Which of 15 crystals of space group P4/nmm has an effective hole mass of 1.606 mₑ, within 0.050 mₑ? We calculate effective hole mass for one candidate at a time, at the r2SCAN level with VASP 6.6.1. Previously calculated values of the minimum direct gap for all candidates are collected in the table that follows.

```
candidate    minimum direct gap (eV)
LaMnAsO                        1.255
CsMgBi                         1.056
LaHS                           0.406
ZrSO                           1.189
Na2InH4IO4                     3.707
NaMnBi                         0.891
SrClF                          6.509
CsSnP                          1.235
Pb2SeS                         0.644
CaLiSb                         1.198
CsMgSb                         1.229
RbMgSb                         1.531
Na2InH4BrO4                    3.930
LaMnPO                         1.226
MgCuP                          0.918
```

Among crystals of space group P4/nmm, a larger minimum direct gap has mostly gone with a larger effective hole mass in earlier results. The choice of candidates follows this trend.

For Na2InH4IO4, the first candidate, the calculated effective hole mass is 1.321 mₑ. Since the value is too low, Na2InH4BrO4 is tried next, having a larger minimum direct gap of 3.930 eV. It yields 1.456 mₑ. A larger minimum direct gap is needed, and SrClF (6.509 eV) is calculated next, returning 1.627 mₑ. With this, the crystal sought is found after three runs.